This search determines which of 11 crystals that contain calcium reaches an elastic constant C12 of 75.57 GPa within 3.00 GPa. The elastic constant C12 is obtained with SevenNet-l3i5 in SevenNet, for one candidate per run. For each candidate, the volume per atom from earlier calculations is as follows.

\begin{tabular}{lr}
\hline
candidate & volume per atom (Å³) \\
\hline
SrCaW2O8 (I-4) & 14.49 \\
Sr2CaHf3O9 (P4/mmm) & 14.07 \\
Ca2ZnCdO4 (P4/mmm) & 13.09 \\
Ca2ZnCdS4 (P4/mmm) & 21.35 \\
Ca3HgO4 (P4/mmm) & 14.42 \\
Ca2ZnCdSe4 (P4/mmm) & 24.44 \\
SrCa2As2 (P-3m1) & 31.17 \\
CaSc2TiO6 (R3) & 12.16 \\
CaPb3 (Cu3Au type) & 30.84 \\
SrCaFe2O6 (P4/mmm) & 11.63 \\
Ca2NbAlO6 (Fm-3m) & 11.69 \\
\hline
\end{tabular}

The choice is guided by earlier results for crystals that contain calcium: in these, the elastic constant C12 is mostly lower where the volume per atom is larger.

The search begins with Ca2ZnCdS4, which gives 37.83 GPa.

Below target. Selecting a smaller volume per atom: Ca2ZnCdO4, volume per atom 13.09 Å³, result 86.28 GPa.

From a linear estimate, the target corresponds to a volume per atom near 14.92 Å³. SrCaW2O8, with 14.49 Å³, is the nearest remaining choice and gives 54.27 GPa.

Assuming a linear relation between the last two points gives 13.56 Å³. The remaining candidate closest to this in volume per atom is Sr2CaHf3O9 (14.07 Å³). Its value is 77.16 GPa.

The search is complete: the crystal sought has been identified after four runs.